The mean nearest-neighbour distance of crystals of the CsCl type and the selection of a candidate

To find which of 15 crystals of the CsCl type reaches a mean nearest-neighbour distance of 2.49 Å within 0.03 Å, the candidates are calculated one by one with vdW-DF-cx in VASP.

Listed below is the mean atomic mass of each candidate, which is already known.

```
candidate  mean atomic mass (u)
MgAu                     110.64
MnAl                      40.96
TiCo                      53.40
NbMo                      94.43
FePd                      81.13
TiCu                      55.71
NbRu                      96.99
RuSi                      64.58
AlIr                     109.60
FeMo                      75.90
AlFe                      41.41
CaY                       64.49
MoSb                     108.86
SnSb                     120.23
InMo                     105.38
```

Within crystals of the CsCl type, earlier results show that the mean nearest-neighbour distance is mostly larger where the mean atomic mass is higher. This tendency guides the selection.

Starting with MoSb, the calculation gives 2.85 Å. With the value too high, FeMo follows, having a lower mean atomic mass of 75.90 u. It gives 2.57 Å. A straight line through the last two results puts the target at a mean atomic mass of about 66.48 u. Of the candidates left, RuSi comes nearest at 64.58 u, and it gives 2.53 Å. The last two results, joined by a straight line, point to a mean atomic mass of about 53.26 u. With 53.40 u, TiCo comes closest of the remaining candidates. Its result is 2.55 Å. The result for TiCo moved away from the target, against the rule of thumb, so mean atomic mass is not all that counts. The search continues. To bring the value down, the next candidate is AlFe, whose mean atomic mass is lower at 41.41 u. The result is 2.47 Å. Here the tolerance is met, and this crystal is the one that was looked for.